We sought the biaxial strain in its plane at which SnSeS (single layer) had a mean nearest-neighbour distance of 2.607 Å, within 0.001 Å, and answered the question with LDA in the unnamed code. Calculations could be performed at 0, +0.75, +1.5 and +3 %, and at these settings alone.

The value obtained in the first run, at 0 %, was 2.600 Å. The current result was too low. As stretching a crystal usually moves its atoms apart, the setting was moved to +1.5 %, where the value came out at 2.614 Å. A linear estimate from the last two runs placed the target near +0.75 %. The run was made at the nearest available setting, +0.75 %, and gave 2.607 Å. The result was therefore close enough to the target of 2.607 Å, and no further runs were made.